On the choice of biaxial strain in the (0001) plane for a specified minimum direct gap in NaS (P-62m)

The target is a minimum direct gap of 1.727 eV for NaS (P-62m), with a tolerance of 0.005 eV. The biaxial strain in the (0001) plane is varied between runs, each calculated with PBE in Quantum ESPRESSO 7.5. At settings other than 0, +0.8, +1.6 and +2.4 %, no runs could be done.

Starting at 0 %, one obtains 1.662 eV.

At the outermost setting the first result falls short of the target. The remaining candidates all lie on one side of it, so +1.6 % follows, with the result 1.728 eV.

The result therefore agrees with the target of 1.727 eV within the tolerance, and no further run is needed.